**Finding the pressure that gives CeO2 (fluorite) a chosen minimum optical phonon frequency**

At which pressure does the minimum optical phonon frequency of CeO2 (fluorite) come to 288.61 cm⁻¹, within 1.00 cm⁻¹? The following runs with PBEsol in VASP settle this. The workflow can run calculations only at 0, 2, 4 and 6 GPa.

The search begins with a run at 0 GPa, which gives 279.76 cm⁻¹. With the first result too low and the first setting already at the edge of the range, there is only one direction left to search. Running 2 GPa next gives 287.98 cm⁻¹. The result is within the tolerance, which ends the search.